The question is which of 13 crystals that contain silicon has a Young's modulus of 110.4 GPa, within 5.0 GPa. The Young's modulus is calculated with PET-MAD-S 1.6 in UPET 0.3.1, one candidate after the other. Earlier calculations provide the volume per atom for all candidates, as listed here.

\begin{tabular}{lr}
\hline
candidate & volume per atom (Å³) \\
\hline
Si3Ge5Sn2 (I-4m2) & 24.14 \\
Si7Ge (P-43m) & 20.46 \\
Ti3TaZn2Si2 (Cmcm) & 14.90 \\
HfW3Si6Ge2 (Cm) & 14.34 \\
Ti4PdPt3Si4 (P-43m) & 16.75 \\
Cu2HgSiSe4 (I-42m) & 22.57 \\
Si2Ge3Sn (Cc) & 23.55 \\
Si12GeSn (R3m) & 21.25 \\
SiGePb4C2 (Pm) & 24.85 \\
YFe2Si2 (I4/mmm) & 14.74 \\
TiPt3Si4 (Pm) & 15.21 \\
Si7GeSn2 (Imm2) & 23.04 \\
Si10Ge5C (P1) & 19.39 \\
\hline
\end{tabular}

For crystals that contain silicon, earlier results link the two properties. Those with a larger volume per atom mostly have a lower Young's modulus. The next candidate is chosen on this basis.

First we calculate HfW3Si6Ge2. The Young's modulus is 330.5 GPa.

Above the target, so we move to a larger volume per atom. SiGePb4C2 has 24.85 Å³ and gives 64.0 GPa.

The last two results give a linear estimate: a volume per atom of about 23.02 Å³. Of the candidates left, Si7GeSn2 is closest, at 23.04 Å³. It gives 107.1 GPa.

This crystal is the match. The search took three runs.